Which share of Ni replaced by Li gives NiH (rock salt) a density of 1.0 g/cm³, within 0.4 g/cm³? We address this with PBEsol calculations in VASP 6.6.1. Calculations are available only at 0, 25, 50 and 100 %.

The initial setting is 50 %. It yields 4.5 g/cm³. This value is too high. One run does not show the direction, so we try 0 %. It gives 8.0 g/cm³. A linear estimate from the last two runs points to about 100 %. We run the closest available setting, 100 %. This yields 0.8 g/cm³. It matches 1.0 g/cm³ within the tolerance. The search ends after three runs.